Finding the biaxial strain in the (0001) plane that gives GaAlN2 (P3m1) a target volume per atom

Calculations with PBE in VASP are used to find out at which biaxial strain in the (0001) plane the volume per atom of GaAlN2 (P3m1) equals 11.421 Å³, to within 0.040 Å³. No run can be made at settings other than -2.4, -1.2, 0, +1.2 and +2.4 %.

At 0 %, the first calculation gives 11.197 Å³. The next setting follows from the fact that stretching a crystal usually gives it more volume. Since the value so far is too low, the run is made at +2.4 %, and the result is 11.605 Å³. A straight line through the last two runs reaches the target at about +1.3 %. The nearest available setting is +1.2 %, which gives 11.402 Å³. This result is within the tolerance, so the search ends here.